Finding the pressure that gives LaLuAl2O6 (P-3m1) the wanted band gap

I need the pressure at which LaLuAl2O6 (P-3m1) has a band gap of 4.039 eV, with a tolerance of 0.020 eV. To find it I ran r2SCAN calculations in VASP at several settings. My runs are limited to 0, 3, 6, 9 and 12 GPa.

Starting point: 0 GPa, with a result of 3.944 eV.

I began at one end of the available settings. The value was too low, so the only settings left to try were on one side, and I continued with 6 GPa. It gave 4.114 eV.

A straight line through the last two runs reaches the target at about 3.4 GPa. The nearest available setting is 3 GPa, which gives 4.030 eV.

This value is acceptable, and I stopped the search.

For reference, I have collected all runs in the table that follows, in the order in which they were made.

| pressure (GPa) | band gap (eV) |
|---|---|
| 0 | 3.944 |
| 6 | 4.114 |
| 3 | 4.030 |